### Searching crystals that contain germanium for a target density

Among 10 crystals that contain germanium, we seek one with a density of 5.78 g/cm³, allowing a deviation of 0.20 g/cm³. Each candidate is calculated separately with PBEsol, using VASP. The table below gives the mean atomic mass of each candidate, which was already known before the search began.

| candidate | structure | mean atomic mass (u) |
|---|---|---|
| CsKGe2Cl6 | P4/mmm | 53.0 |
| Ni2Pd4Ge3 | Amm2 | 84.6 |
| Ge2SnPb3 | P3m1 | 147.6 |
| SiGe2Sn3N8 | C2/m | 45.8 |
| NiGe3S4 | Pmmm | 50.6 |
| NaGaGe2O6 | C2/c | 33.4 |
| HfTiSiGe | Pm | 81.8 |
| Ge2TeS | R-3m | 76.2 |
| HfGe3O8 | Amm2 | 43.7 |
| Li2GeS3 | Cc | 30.4 |

For crystals that contain germanium, earlier results show that the mean atomic mass and the density mostly rise together, with a higher mean atomic mass usually meaning a higher density. This pattern guided which candidates were tried.

For CsKGe2Cl6, the first crystal tried, the result is 3.15 g/cm³. Being below the target, this calls for a higher mean atomic mass. The next candidate is therefore HfTiSiGe, whose mean atomic mass of 81.8 u leads to 8.38 g/cm³. According to a linear estimate based on the last two results, a mean atomic mass of about 67.5 u should meet the target. Of the remaining candidates, Ge2TeS lies closest at 76.2 u, and the calculation returns 5.70 g/cm³. The calculation for Ge2TeS gives 5.70 g/cm³, which meets the target, so the search ends here after three runs.